Which pressure gives GaP (zinc blende) a minimum direct gap of 3.48 eV, within 0.01 eV? Calculations with PBE0@PBE, carried out in GPAW 26.7.0, settle this. The atomic positions and cell shapes had been optimised with PBEsol in advance. The accessible settings are limited to 0, 0.5, 1 and 1.5 GPa.

The search begins at 1 GPa, which yields 3.59 eV. The value so far exceeds the target. To find the direction, a second run is made at 0.5 GPa, which gives 3.55 eV. A linear estimate from the last two results points to about -0.37 GPa. The closest setting that can be used is 0 GPa. It yields 3.48 eV. This meets the target of 3.48 eV within the tolerance. Three runs were needed in total.